So here's the problem: for GaIn3Sb2As2 (Cm), what biaxial strain in the (010) plane gives a mean nearest-neighbour distance of 2.6169 Å, to within 0.0020 Å? We'll work it out with r2SCAN calculations in GPAW 26.7.0. We can only run the calculation at a fixed set of settings, namely -1.2, 0, +1.2 and +2.4 %.

So first we try 0 %. That gives 2.6025 Å.

The current value is too low. It is known that stretching a crystal usually moves its atoms apart. Following that, the next setting is +2.4 %, with a result of 2.6336 Å.

A linear estimate from the last two points puts the target near +1.1 %. So we go to +1.2 %, the closest available setting, and get 2.6180 Å.

Since this is within the tolerance of the target value, there is no need for another run.